### Picking a crystal from crystals that contain aluminium by its volume per atom

Which of 13 crystals that contain aluminium has a volume per atom of 19.83 Å³, within 0.50 Å³? To find out, the volume per atom is calculated with PBE in Quantum ESPRESSO 7.5, one candidate at a time.

The mean atomic mass of all candidates is already available and is shown below.

| candidate | mean atomic mass (u) |
|---|---|
| Al2Ru3W3Si (P-6) | 104.1 |
| TiAl (CsCl type) | 37.4 |
| Al2InP2N (P3m1) | 40.8 |
| AlHO2 (Pmn2_1) | 15.0 |
| AlGaB2N4 (Pm) | 21.8 |
| Al2Cu (I4/mcm) | 39.2 |
| Al3InAs4 (P-43m) | 61.9 |
| Al3GaO6 (R32) | 24.7 |
| YAl3N4 (Cmmm) | 28.2 |
| La2LuAlO6 (Pm) | 57.6 |
| TiTaAl6 (C2/m) | 48.8 |
| ZnAlCuAs2 (Pmmm) | 61.2 |
| Al6SbN5 (Cm) | 29.5 |

For crystals that contain aluminium, previous calculations show that those with a higher mean atomic mass usually also have a larger volume per atom, and the search makes use of this trend.

First in line is Al2Cu, with a calculated volume per atom of 14.91 Å³. The result falls short, which calls for a crystal with a higher mean atomic mass. The choice falls on Al3InAs4, at 61.9 u, and the calculation gives 24.89 Å³. On a linear estimate from the last two results, the target lies at a mean atomic mass near 50.4 u. TiTaAl6, with 48.8 u, is the closest of the remaining crystals and gives 15.91 Å³. Drawing a straight line through the two latest results suggests a mean atomic mass of roughly 54.5 u. The nearest remaining candidate is La2LuAlO6, at 57.6 u, which yields 15.20 Å³. The result for La2LuAlO6 moved away from the target, against the rule of thumb, so the mean atomic mass is evidently not all that counts. The search goes on. Since the value is below the target, the search moves to a crystal with a higher mean atomic mass, namely ZnAlCuAs2 (61.2 u), which gives 20.14 Å³. That falls inside the tolerance, so this is the crystal the search set out to find.